The question is at which biaxial strain in the (110) plane the density of Cd3Hg2Se5 (I-4m2) reaches 6.22 g/cm³, within 0.01 g/cm³. I answered it with PET-OMat-S calculations in UPET 0.3.1. The choice is limited to -3.6, -2.4, -1.2 and 0 %, so any answer has to be one of those.

A first calculation at -2.4 % comes out at 6.32 g/cm³. At this point the result is too high. The physics helps here: stretching a crystal usually lowers its density. So -1.2 % is the sensible next step, and it returns 6.26 g/cm³. From the last two results, a straight line hits the target at roughly -0.4 %. The nearest setting, 0 %, gives 6.22 g/cm³. That is within the tolerance, so the search stops here.